Target: elastic constant C11 of RbBr (rock salt) at 69.8 GPa ± 3.0 GPa. Variable: pressure. Method PBEsol, program VASP. Runs are available only at 0, 1.5, 3 and 4.5 GPa.

Start at 0 GPa. Result: 33.7 GPa.

Result of the first run is below the target. That run already sat at the limit of the range, so the search can only move one way. 3 GPa gives 70.1 GPa.

The result is close enough to 69.8 GPa. Search ends.